The goal is an electron affinity of 3.691 eV for Si (diamond), give or take 0.020 eV. The question is what thickness of a hydrogen-capped film with (111) faces gets there. We use LDA calculations in SIESTA 5.4.2 to find out. Runs were possible at a fixed set of settings only. These were 6.3, 9.4, 12.5 and 15.7 Å.

The search begins at 15.7 Å, with a result of 4.042 eV. With 9.4 Å, the value is 3.898 eV. This setting comes next because the first run, at one end of the range, gave a value that was too high. Only one side was left to try. The value moved toward the target but stopped short. The next run, at 6.3 Å, gives 3.692 eV. That meets the target of 3.691 eV, so the search is over.